The question addressed was at what strain along [100] under uniaxial stress the transverse strain of GaRu2Bi (P2_1) would be −0.55 %, with a tolerance of 0.05 %. It was answered by a series of r2SCAN calculations in VASP 6.6.1. No settings other than -1.5, -0.75, +0.75 and +1.5 % could be used for the runs.

The first run, at +0.75 %, gave −0.27 %.

The current value was too high, and because a crystal that is stretched in one direction usually shrinks across it, the search turned to the side this implied. At +1.5 % the result was −0.53 %.

The value was within the tolerance, so the search concluded after two runs.